## Finding the strain along [111] under uniaxial stress that gives NaF (rock salt) the wanted band gap

Problem: at which strain along [111] under uniaxial stress does the band gap of NaF (rock salt) reach 6.077 eV, to within 0.004 eV? We answer this with PBE calculations in ABINIT. Keep in mind that calculations are available only at -1, 0, +1 and +2 %, so the answer has to be one of these settings.

We start at −1 % and obtain 6.118 eV. Result of the first run, at an extreme setting: too high. Settings on one side are therefore excluded, and +1 % is run next. It gives 6.077 eV. The target is met within the tolerance, and the search is complete.